## Screening crystals that contain boron for a target density

Using VASP 6.6.1 with MS-PBEl, I determine which of 9 crystals that contain boron has a density of 10.3 g/cm³, to within 0.3 g/cm³, by calculating one candidate after another. For every candidate I already have the mean atomic mass:

| candidate | structure | mean atomic mass (u) |
|---|---|---|
| MnB2 | P6/mmm | 25.52 |
| BaRh2B2 | I4/mmm | 72.95 |
| Ta2WB6 | R-3m | 67.84 |
| TaB2 | P6/mmm | 67.52 |
| AgSiBO4 | I-4 | 30.11 |
| TaNb3B4 | Pm-3m | 62.86 |
| BAs | rock salt | 42.87 |
| TaW2B6 | R-3m | 68.17 |
| AgGeBO4 | I-4 | 36.47 |

I guide the choice by a trend seen in earlier results for crystals that contain boron: those with a higher mean atomic mass mostly have a higher density.

1. My first calculation is for Ta2WB6. It gives 12.5 g/cm³.
2. The last value is too high. I continue with BAs, whose mean atomic mass of 42.87 u is lower, and get 5.9 g/cm³.
3. Linear estimate from the last two results: the target at a mean atomic mass near 59.52 u. The closest remaining candidate is TaNb3B4, with 62.86 u, and it yields 8.6 g/cm³.
4. The value is below the target. I move to TaB2, whose mean atomic mass is higher (67.52 u), and obtain 12.3 g/cm³.

After four runs I end the search here. By the results so far and the rule I followed, the mean atomic mass of the wanted crystal should lie between 62.86 u and 67.52 u. None of the remaining candidates has a value in that range. The nearest I came was 8.6 g/cm³, for TaNb3B4.